Matching a target density within crystals that contain nickel

Which of 12 crystals that contain nickel has a density of 6.902 g/cm³, within 0.200 g/cm³? You calculate the density for one candidate at a time with SevenNet-l3i5 in SevenNet 0.13.0.

The table gives the mean atomic mass, already known, for every candidate.

| candidate | structure | mean atomic mass (u) |
|---|---|---|
| Ni2PdSi3 | P4mm | 51 |
| ZrNi2Si2 | I4/mmm | 53 |
| TiNiSi2 | P4/mmm | 41 |
| Ni3Pd | Cu3Au type | 71 |
| Ni4Ir5 | I4/mmm | 133 |
| CoNi3Si2Ge2 | Pm | 55 |
| Ni3Au | R-3m | 93 |
| Ti2TaNi2PdGe3 | Amm2 | 80 |
| Nd2NiO4 | I4/mmm | 59 |
| Al4CoNi2Cu | Pmmm | 43 |
| Al4Co2NiIr | Pmm2 | 60 |
| HfCoNiSi2 | I-4m2 | 70 |

The choice follows a trend from earlier results for crystals that contain nickel. Where the mean atomic mass is higher, the density is mostly higher as well.

1. For Ti2TaNi2PdGe3, the first candidate, you obtain 9.042 g/cm³.
2. The result lies above the target. You move to a lower mean atomic mass and pick Al4Co2NiIr (60 u), which yields 7.993 g/cm³.
3. To bring the value down, you take Ni2PdSi3, with a lower mean atomic mass (51 u), and obtain 6.862 g/cm³.

That matches the target of 6.902 g/cm³, and the search ends after three runs.